# Selecting a crystal with a target density from crystals that contain silicon

Calculations with r2SCAN in the unnamed plane-wave code are used to search 11 crystals that contain silicon for one whose density comes to 6.72 g/cm³, allowing a deviation of 0.20 g/cm³, with one candidate calculated at a time. The search can draw on the mean atomic mass, known for every candidate and set out in the table below.

```
candidate	structure	mean atomic mass (u)
CaSi2	fluorite	32.08
Ti2SiGeO8	Immm	27.04
Si3Sn2C3	Pm	44.71
Pd4SiGe	P4/mmm	87.73
ZrPd6Si3Ge3	P-6m2	79.38
SrGaSiH	P3m1	46.61
NbWSi2C4	P3m1	47.62
TiPtSi	Pnma	90.34
Zn4SiGeO8	I-4	35.02
TiNbMo2Si8	Pm	46.45
Si3As3N	P6_3/m	46.15
```

The choice of candidates is guided by earlier results for crystals that contain silicon, in which the density is mostly higher where the mean atomic mass is higher. The first crystal calculated is ZrPd6Si3Ge3, which gives 8.35 g/cm³. The result lies above the target, so the next candidate should have a lower mean atomic mass. This is NbWSi2C4, whose mean atomic mass is 47.62 u, and it yields 6.67 g/cm³. This is accordingly the crystal that the search set out to find.